My aim is a crystal among 10 crystals of four elements with a minimum direct gap of 3.82 eV, give or take 0.10 eV. I run PBE calculations in VASP for one candidate after another. The starting point was a set of structures relaxed earlier with LDA. For every candidate I already have the mean atomic mass, given in this table.

| candidate | mean atomic mass (u) |
|---|---|
| ZrTiPb2O6 (Amm2) | 64.9 |
| ZrSiGe2O8 (C2/m) | 32.7 |
| MgZn3Pb2Se6 (P31m) | 92.4 |
| SiGeN2O (Cm) | 28.9 |
| Sc2AlInO6 (R3) | 32.8 |
| Ba2ScTaO6 (P4/mmm) | 59.7 |
| PbBiClO2 (Cmcm) | 96.7 |
| BeGaAgS3 (P-1) | 47.1 |
| Cd4HgSeS4 (I-4m2) | 85.7 |
| LaNbPb2O6 (Pmm2) | 74.2 |

For crystals of four elements, the minimum direct gap is mostly smaller where the mean atomic mass is higher, according to earlier results. This guided my choice. First I calculated Ba2ScTaO6, and the minimum direct gap is 1.19 eV. The value is below the target. I therefore chose SiGeN2O, with its lower mean atomic mass of 28.9 u, and got 3.81 eV. With this result, I have found the crystal I was looking for, after two runs.